This section searches 13 films with (11-20) faces that contain nitrogen for one whose electron affinity is 3.49 eV, within 0.10 eV. Each candidate is calculated separately with r2SCAN in VASP. Before these calculations, the structures had been relaxed with PBEsol. The table below lists the band gap of each candidate as obtained in earlier calculations.

| candidate | crystal structure | film | band gap (eV) |
|---|---|---|---|
| YScAlN3(11-20) | P3m1 | 6.4 Å | 1.758 |
| GaAlN2(11-20) | – | 8 Å, Ga at the surface | 2.600 |
| NaSnN(11-20) | P6_3mc | 5.0 Å | 0.922 |
| AlWN2(11-20) | P3m1 | 5.9 Å | 0.447 |
| In2AsN(11-20) | R3m | 3.9 Å | 1.623 |
| AlBAsN(11-20) | R3m | 9.8 Å | 1.015 |
| GaInSbN(11-20) | P3m1 | 7.8 Å | 0.265 |
| MgSiN2(11-20) | R3m | 9.2 Å | 1.971 |
| TiAlN2(11-20) | P3m1 | 6.3 Å | 0.668 |
| GaInN2(11-20) | – | 7 Å, Ga at the surface | 1.210 |
| In3SbPN(11-20) | P3m1 | 6.1 Å | 0.288 |
| ZnSnN2(11-20) | P3m1 | 5.1 Å | 0.421 |
| Sc2Al5Ga3N10(11-20) | – | 8 Å, Sc at the surface | 2.732 |

Previous results for films with (11-20) faces that contain nitrogen show band gap and electron affinity varying in opposite directions in most cases, those with a larger band gap having a smaller electron affinity. This was used to direct the search.

Starting with YScAlN3(11-20), the calculated value is 1.69 eV.

Since the result is too low, AlWN2(11-20) is chosen next for its smaller band gap of 0.447 eV. Its calculated value is 3.43 eV.

As the result lies within the tolerance, the search ended with this crystal.